# Finding the strain along [1-100] under uniaxial stress that gives W2Se3S (P3m1) a chosen volume per atom

Using SevenNet with SevenNet-l3i5+D3(BJ), we search for the strain along [1-100] under uniaxial stress at which W2Se3S (P3m1) reaches a volume per atom of 19.22 Å³, within 0.01 Å³. Calculations are available only at the following settings: -1, -0.5, 0, +0.5 and +1 %.

A first run at +1 % yields 19.35 Å³.

The value so far is too high. Since stretching a crystal usually gives it more volume, the next setting should lie on the side this indicates, so we try +0.5 %. It gives 19.31 Å³.

Taking the last two runs and joining them with a straight line, we expect the target at roughly -0.62 %. The closest available setting, -0.5 %, gives 19.22 Å³.

This is within the tolerance of the target, so the search ends here.